At which biaxial strain in the (001) plane does the volume per atom of LaRu4P12 (Im-3) come to 15.592 Å³, within 0.020 Å³? This was determined from PET-MAD-S 1.6 calculations performed in UPET. Runs are available at -1.5, -1, -0.5 and 0 % and at no other settings.

The search started at -1.5 %, where the value obtained was 15.224 Å³. The current result was too low, and given that stretching a crystal usually gives it more volume, the appropriate next setting was -0.5 %. This run returned 15.473 Å³. A straight line through the last two points reaches the target at about -0.02 %. The nearest available setting is 0 %, which gave 15.595 Å³. With this value inside the tolerance, the search was concluded.

The following table gathers every run mentioned in this section, arranged in the order in which each was made.

| strain (%) | volume per atom (Å³) |
|---|---|
| -1.5 | 15.224 |
| -0.5 | 15.473 |
| 0 | 15.595 |